At which biaxial strain in the (0001) plane does SiC (P6_3mc) attain a density of 3.115 g/cm³ within 0.009 g/cm³? I address this question with r2SCAN in GPAW. Only the settings -1.5, -0.75, 0, +0.75 and +1.5 % could be computed, so the answer has to be chosen from among them.

The initial run at 0 % gives a value of 3.203 g/cm³. At this point my result was too high. It is known that stretching a crystal usually lowers its density, so the next setting I chose was +1.5 %, and it yielded 3.117 g/cm³. The result agrees with 3.115 g/cm³ within the tolerance, which concluded the search. In total I made two runs.